The aim is to find the pressure at which the volume per atom of LuScAl2O6 (P2_1/c) equals 10.17 Å³, within a tolerance of 0.04 Å³. The calculations use PET-MAD-S 1.6 in UPET. The set of settings at which calculations were possible is limited to 0, 3, 6, 9 and 12 GPa.

A first run is made at 3 GPa, giving 10.80 Å³.

The value obtained so far is too high. Since pressure lowers the volume per atom, the next run uses 6 GPa, which gives 10.60 Å³.

The last two results, joined by a straight line, indicate a setting of about 12.4 GPa. The next run uses the closest available value, 12 GPa, and gives 10.19 Å³.

The result is therefore within the tolerance, and the search concludes.